Picking out one of the crystals of space group R-3m with a given maximum zone-centre phonon frequency without LO shift

Here there are 10 crystals of space group R-3m, and the goal is the one whose maximum zone-centre phonon frequency without LO shift comes to 398 cm⁻¹, within 30 cm⁻¹. Each candidate is calculated separately with PET-OMat-S, using UPET 0.3.1. The earlier calculations give us the bulk modulus of every candidate, as the table shows:

| candidate | bulk modulus (GPa) |
|---|---|
| Ge5Te3Se2 | 45.97 |
| Y2ScInN4 | 163.44 |
| SiGe5N8 | 214.21 |
| ZrNiSi4 | 121.40 |
| ZnSnTe2 | 44.18 |
| Ca10As5Br4Cl | 30.44 |
| Pb5SeS4 | 47.97 |
| Hf5GeN8 | 203.25 |
| TlSbTe2 | 27.95 |
| Pb2SeS | 48.13 |

Earlier results for crystals of space group R-3m show that a higher bulk modulus mostly goes with a higher maximum zone-centre phonon frequency without LO shift, and we use that to pick the next candidate.

The first calculation is for Pb5SeS4, and the result is 222 cm⁻¹.

We're below the target, so we pick ZrNiSi4, whose bulk modulus of 121.40 GPa is higher. That gives 396 cm⁻¹.

That settles it: this crystal is the one we were looking for.